Density of MoPb2O5 (C2/m) as a function of strain along [010] under uniaxial stress

This section searches for the strain along [010] under uniaxial stress that gives MoPb2O5 (C2/m) a density of 6.711 g/cm³, with a tolerance of 0.006 g/cm³. All runs use PET-OMat-S, as implemented in UPET. The available settings are limited to -2, -1, 0, +1 and +2 %.

At 0 %, the first run yields 6.646 g/cm³. So far the value is too low. The next setting, −2 %, is chosen on the side indicated by the fact that stretching a crystal usually lowers its density, and it gives 6.708 g/cm³. This meets the target of 6.711 g/cm³ within the tolerance, and no further runs are needed.